Calculations with PBEsol in SIESTA were performed for one candidate at a time, to identify which of 9 crystals that contain scandium has an effective hole mass of 1.191 mₑ within 0.020 mₑ. The structures used in these calculations had previously been relaxed with r2SCAN. The table below lists the minimum direct gap of each candidate as known from earlier calculations.

```
candidate           minimum direct gap (eV)
ScInO3 (R3m)                           2.13
Sc4InN5 (R-3m)                         1.34
Sc3AlInN5 (R3m)                        1.56
LuScO3 (R3m)                           3.31
ScAl2Ga3N6 (P-4m2)                     2.50
La2ScAlSe6 (Fm-3m)                     0.79
Sc2In2BN5 (R3m)                        1.33
Sc2GaIn2N5 (R3m)                       1.36
YScAl2O6 (P2_1/c)                      3.15
```

For crystals that contain scandium, earlier results indicate that the effective hole mass tends to be larger when the minimum direct gap is larger. This was used to select the next candidate.

1. Starting with Sc2GaIn2N5, the effective hole mass comes out as 0.447 mₑ.
2. This is below the target, so a crystal with a larger minimum direct gap was chosen next: YScAl2O6, whose minimum direct gap is 3.15 eV. It gives 1.196 mₑ.

The result matches the target of 1.191 mₑ within the tolerance, so this is the crystal sought.